Elastic constant C12 across crystals that contain cadmium: a targeted search

This experiment searches 9 crystals that contain cadmium for an elastic constant C12 of 89.9 GPa, with a tolerance of 2.0 GPa. The elastic constant C12 of each candidate is obtained separately with MACE-MPA-0+D3(BJ) in MACE 0.3.16.

For each candidate, the formation energy is already available from previous calculations, as follows.

\begin{tabular}{lrr}
\hline
candidate & structure & formation energy (eV/atom) \\
\hline
MgZnCdO3 & P3m1 & -1.82 \\
Mg2ZnCdO4 & P3m1 & -2.08 \\
Cd3H4O5 & P-3m1 & -1.21 \\
MgZnCdTe3 & P3m1 & -0.50 \\
Zn3Cd2HgS6 & P3m1 & -0.66 \\
MgZnCdSe3 & P3m1 & -0.82 \\
MgZnCdS3 & P3m1 & -1.00 \\
Ce2CdSnO6 & R3 & -2.57 \\
Mg2Cd4SeS5 & P3m1 & -0.93 \\
\hline
\end{tabular}

For crystals that contain cadmium, previous results show that the elastic constant C12 is mostly lower where the formation energy is higher. The next candidate is chosen with this in mind.

The first candidate is MgZnCdSe3, and its elastic constant C12 comes out at 39.8 GPa.

Below target. Next: Mg2ZnCdO4, lower formation energy (−2.08 eV/atom). Result: 90.8 GPa.

The crystal sought has thus been found, and the search is complete.